### Matching a wanted minimum direct gap among crystals of four elements

The question is which of 14 crystals of four elements reaches a minimum direct gap of 5.134 eV, within 0.200 eV. We answer it by calculating one candidate after the other with DD-RSH-CAM in VASP 6.6.1. Before these calculations, the structures were relaxed with a different method, PBEsol. We start from the mean atomic mass of the candidates, known in advance and given in the following table.

| candidate | structure | mean atomic mass (u) |
|---|---|---|
| NbAg3Te3Se | R3m | 110 |
| NbCu3Te3Se | R3m | 93 |
| Sr3ZrTi2O9 | P-3m1 | 40 |
| NbAu3Te3Se | R3m | 143 |
| ScAlIn2N4 | R3m | 45 |
| Ga2Au2TeS3 | C2 | 95 |
| AlGaAsP | Pmm2 | 51 |
| Ba3ZrTi2O9 | P-3m1 | 50 |
| Li2Ga2TeS3 | C2 | 47 |
| ZnAu2SiS4 | I-4 | 77 |
| MgHfAl2O6 | R3 | 35 |
| Li3NbTe3Se | R3m | 72 |
| Ca3ZrTi2O9 | P-3m1 | 30 |
| Lu2MgHfO6 | R3 | 65 |

Earlier results for crystals of four elements show that those with a higher mean atomic mass mostly have a smaller minimum direct gap. We use this to guide the choice.

1. The search opens with Ga2Au2TeS3. Its minimum direct gap is 1.847 eV.
2. The value lies below the target. Moving to a lower mean atomic mass, we calculate ScAlIn2N4, whose mean atomic mass is 45 u, and get 2.892 eV.
3. This is too low, so we turn to a crystal with a lower mean atomic mass: Ca3ZrTi2O9, whose mean atomic mass is 30 u. It gives 5.115 eV.

This crystal meets the requirement, which completes the search.